The task: find the strain along [0001] under uniaxial stress at which SnC (P6_3mc) has a volume per atom of 15.736 Å³, within 0.010 Å³. We calculate with MACE-MPA-0+D3(BJ) in MACE. We treat the settings as a discrete list: -1.2, 0, +1.2 and +2.4 %. A run at any value outside this list is not possible.

We begin at 0 %, which gives 15.816 Å³. So far the result is too high. We know that stretching a crystal usually gives it more volume. This points us to −1.2 %, and the run there gives 15.735 Å³. With this value inside the tolerance, the search is complete after two runs. If we interpolate between the runs, exactly 15.736 Å³ lies at about −1.19 %.